# Adjusting the biaxial strain in the (001) plane to obtain a chosen strain normal to the plane for Ta2O5 (Pmm2)

The aim is to find the biaxial strain in the (001) plane at which the strain normal to the plane of Ta2O5 (Pmm2) reaches 0.739 %, within 0.100 %. Calculations with PET-MAD-S 1.6 in UPET are used to answer this. Runs can be performed at -2, -1, +1 and +2 %, and at no settings in between.

The first run, at −2 %, gives 1.414 %. At this point the result is too high. It is known that a crystal that is stretched in a plane usually gets thinner across it. This points the search toward +1 %, where the value is −0.600 %. According to a straight line through the previous two runs, the target lies at about −1.0 %. At −1 %, the setting closest to this, the calculation gives 0.676 %. The value is close enough to the target, and the search ends after three runs.